# Finding the biaxial strain in the (001) plane at which MnCuSb (I-4m2) reaches a target mean nearest-neighbour distance

To find the biaxial strain in the (001) plane that brings the mean nearest-neighbour distance of MnCuSb (I-4m2) to 2.6319 Å (tolerance 0.0010 Å), we ran a series of PBE calculations in VASP. Only the settings -2, -1, 0, +1 and +2 % are accessible in the present set of runs.

At +2 %, the initial calculation yields 2.6550 Å. At this stage the result was too high. It is known that stretching a crystal usually moves its atoms apart, so +1 % was chosen next, giving 2.6460 Å. Linear estimation from the last two results places the target near -0.6 %, so we ran -1 %, which yields 2.6315 Å. Since this result is within the tolerance, no further runs were needed. In total, the search took three runs.